**Search over biaxial strain in the (0001) plane for a prescribed mean nearest-neighbour distance in CdSn3Se2S2 (R-3m)**

The aim is to find the biaxial strain in the (0001) plane at which the mean nearest-neighbour distance of CdSn3Se2S2 (R-3m) equals 2.8340 Å to within 0.0009 Å. Calculations were performed with LDA in VASP 6.6.1. The computed settings are restricted to -1, -0.5, 0, +0.5 and +1 %.

The search starts at 0 %, with a result of 2.8383 Å. The result is too high. The side of the next step is fixed by the fact that stretching a crystal usually moves its atoms apart, and the run at -0.5 % gave 2.8343 Å. With this result inside the tolerance, the search is complete. It required two runs.